Solving for the biaxial strain in the (001) plane at which AlAs (zinc blende) reaches a target density

We seek the biaxial strain in the (001) plane at which AlAs (zinc blende) has a density of 3.690 g/cm³, within 0.008 g/cm³. The calculations use AM05 in Quantum ESPRESSO. The search is limited to the settings -3, -2, -1 and 0 %.

The first run is at -3 %. It gives 3.799 g/cm³. The value so far is too high. We know that stretching a crystal usually lowers its density. The next setting is therefore -2 %. It gives 3.756 g/cm³. From the last two runs, a straight line gives about -0.5 %. We take 0 %, the nearest setting. It returns 3.676 g/cm³. The target lies between the results at -2 % and 0 %. So the next run is at -1 %, between them. It gives 3.715 g/cm³. Setting -1 % and setting 0 % sit next to each other. Their results enclose 3.690 g/cm³. Neither is within the tolerance. We report 0 %, which gives 3.676 g/cm³. The target would be reached at about -0.4 % by linear interpolation.

The next table gives each run from this solution in sequence.

```
strain (%)  density (g/cm³)
-3                    3.799
-2                    3.756
0                     3.676
-1                    3.715
```